**A crystal with a chosen minimum direct gap among crystals of space group Pa-3**

This entry follows a search among 13 crystals of space group Pa-3 for a minimum direct gap of 2.247 eV, to within 0.200 eV. Each candidate was calculated in turn with HSE06@PBE in GPAW 26.7.0. Be aware that the structures were not relaxed with the same method. The relaxation was done earlier with PBE. Below are the candidates with their mean atomic mass, a property known in advance.

<table>
<tr><th>candidate</th><th>mean atomic mass (u)</th></tr>
<tr><td>MgTe2</td><td>93.17</td></tr>
<tr><td>GaHO2</td><td>25.68</td></tr>
<tr><td>CdS2</td><td>58.84</td></tr>
<tr><td>SrTe2</td><td>114.27</td></tr>
<tr><td>RuS2</td><td>55.06</td></tr>
<tr><td>RuSe2</td><td>86.34</td></tr>
<tr><td>MgO2</td><td>18.77</td></tr>
<tr><td>GeO2</td><td>34.88</td></tr>
<tr><td>MgF2</td><td>20.77</td></tr>
<tr><td>HfS2</td><td>80.87</td></tr>
<tr><td>ZnS2</td><td>43.17</td></tr>
<tr><td>GaP</td><td>50.35</td></tr>
<tr><td>ZnSe2</td><td>74.44</td></tr>
</table>

Within crystals of space group Pa-3, the mean atomic mass and the minimum direct gap have mostly moved in opposite directions in earlier results: a higher mean atomic mass, a smaller minimum direct gap. That helps decide where to look.

Starting with RuSe2, the calculated minimum direct gap is 1.187 eV.

That is too low, so a crystal with a lower mean atomic mass comes next: ZnSe2, with a mean atomic mass of 74.44 u. It gives 1.879 eV.

Drawing a straight line through the two most recent results gives a mean atomic mass of roughly 68.11 u. Among those left, CdS2 (58.84 u) is nearest, and its result is 2.252 eV.

That matches the target of 2.247 eV, and the search ends with this crystal.